The task is to find the share of Cl replaced by Br at which CdCl2 (R-3m) has a lattice parameter a of 3.96 Å, within 0.01 Å. The calculations are carried out with PET-MAD-S 1.6+D3(BJ) in UPET 0.3.1. The runs are restricted to 0, 33.3, 50, 83.3 and 100 %, and no other settings can be used.

We start at 50 %, which gives 3.91 Å. This lies below the target, and one point alone does not tell us which way to move. At 83.3 % we obtain 3.96 Å. As this falls within the tolerance, we stop the search, having made two runs in total.